The goal was to identify which of 8 crystals of space group P-3m1 has a degree of spin polarisation near the Fermi level of 85 % to within 2 %. For this purpose, the degree of spin polarisation near the Fermi level was calculated with r2SCAN+rVV10 in the unnamed code, one candidate after another. The mean atomic mass of each candidate is already known and is listed in the following table.

| candidate | mean atomic mass (u) |
|---|---|
| CrGa2S4 | 45.7 |
| Ga2CoS4 | 46.7 |
| BaEuSi4 | 66.9 |
| VSnSe4 | 80.9 |
| CrTe2 | 102.4 |
| Ga2Fe2O5 | 36.8 |
| Ga2Fe2Te5 | 98.8 |
| Ga2Fe2Se5 | 71.8 |

Earlier results for crystals of space group P-3m1 link a higher mean atomic mass to a lower degree of spin polarisation near the Fermi level in most cases, and this tendency served as a guide in choosing among them.

The first candidate, CrGa2S4, gives a degree of spin polarisation near the Fermi level of 77 %.

The value falls short of the target, and we therefore selected Ga2Fe2O5, whose mean atomic mass of 36.8 u is lower. Its calculation gives 86 %.

This candidate is accordingly the crystal in question, which brought the search to an end.